Search for a target minimum direct gap among crystals of two elements

Calculations with r2SCAN+D3(BJ) in the unnamed plane-wave code, carried out for one candidate at a time, are used to find which of 12 crystals of two elements has a minimum direct gap of 6.3 eV within 0.1 eV.

For each candidate, the mean atomic mass is available in advance:

| candidate | structure | mean atomic mass (u) |
|---|---|---|
| HfS2 | CdI2 type | 81 |
| AuO | P2_1/c | 106 |
| NbBr5 | I4/m | 82 |
| MoSe2 | P6_3/mmc | 85 |
| CO | Pnma | 14 |
| BiBr | C2/m | 144 |
| MgS | P6_3mc | 28 |
| TiO2 | R3m | 27 |
| SiTe2 | Ibam | 94 |
| InSe | P6_3/mmc | 97 |
| In2Se3 | Pnma | 93 |
| ZrSe2 | P2_1/c | 83 |

Among crystals of two elements, a higher mean atomic mass has in earlier results mostly gone together with a smaller minimum direct gap, and the selection follows this relation.

The search begins with ZrSe2, whose minimum direct gap comes out as 1.0 eV.

A result below the target calls for a crystal with a lower mean atomic mass. The next candidate, CO (14 u), gives 6.2 eV.

With its result inside the tolerance, this crystal is the one sought, and no further candidates are examined.